Target: a formation energy of −0.6073 eV/atom, within 0.0300 eV/atom, among 15 crystals of space group Pnnm. Method: PBE in VASP 6.6.1, one candidate per run.

Earlier calculations give the mean nearest-neighbour distance for every candidate, as the following table shows.

```
candidate  mean nearest-neighbour distance (Å)
Mg3B2Se6                                  2.18
CoNiAs2                                   2.43
FeP2                                      2.24
CrGeTe2                                   2.88
FeSe2                                     2.37
CoAs2                                     2.35
OsP2                                      2.29
OsSb2                                     2.65
NiCuSn2                                   2.61
La4Se3N2                                  2.62
PtGe2                                     2.53
NiSb2                                     2.56
NiP2                                      2.22
RuP2                                      2.28
CuAgSn2                                   2.73
```

For crystals of space group Pnnm, earlier results suggest that the mean nearest-neighbour distance and the formation energy mostly rise together. Candidates with a larger mean nearest-neighbour distance are therefore expected to have a higher formation energy. We start with CoNiAs2. Its formation energy comes out as −0.2728 eV/atom. The value is too high. We move to a smaller mean nearest-neighbour distance and take RuP2 (2.28 Å), which gives −0.6270 eV/atom. RuP2 is the crystal sought, with a value of −0.6270 eV/atom against a target of −0.6073 eV/atom, found after two runs.